### Finding a crystal with a given band gap among crystals that contain sulfur

Which of 15 crystals that contain sulfur has a band gap of 2.01 eV, within 0.06 eV? To find out, we calculate the band gap with HSE06@PBE in GPAW for one candidate after another. Before these calculations, all structures had been relaxed with PBE.

The table below gives the mean atomic mass of every candidate, which is known beforehand.

```
candidate,structure,mean atomic mass (u)
CdS,P3m1,72.23
MgGeSeS,R3m,51.99
Zn2Cd2SeS3,P3m1,66.34
Zr3HfS8,P1,59.05
Zn2CdS3,Imm2,56.56
GeS2,I-42d,45.58
AlGaS3,R-3,38.58
CdS,P6_3mc,72.23
Al2S3,C2/m,30.03
Cd4TeS3,Amm2,84.18
CaBe2CS,P3m1,20.43
SnS2,I-42d,60.94
MgZn6CdS8,P-42m,49.09
Mg2TeS,R3m,52.07
ZnCd3SeS3,P3m1,72.22
```

Among crystals that contain sulfur, a higher mean atomic mass has mostly gone with a smaller band gap in earlier results. We use this to pick the next candidate. We start with Al2S3. Its band gap is 2.66 eV. The result lies above the target, so the search moves to a higher mean atomic mass. GeS2, at 45.58 u, gives 3.59 eV. The rule of thumb fails for GeS2, whose result lies further from the target. So the mean atomic mass is not the only thing that counts. We continue the search. Since the result exceeds the target, the next choice is Cd4TeS3, whose mean atomic mass of 84.18 u is higher. It yields 0.94 eV. A straight line through the two latest results meets the target at a mean atomic mass of about 68.59 u, so the next candidate is Zn2Cd2SeS3, at 66.34 u. It yields 2.03 eV. The search therefore ends with this crystal.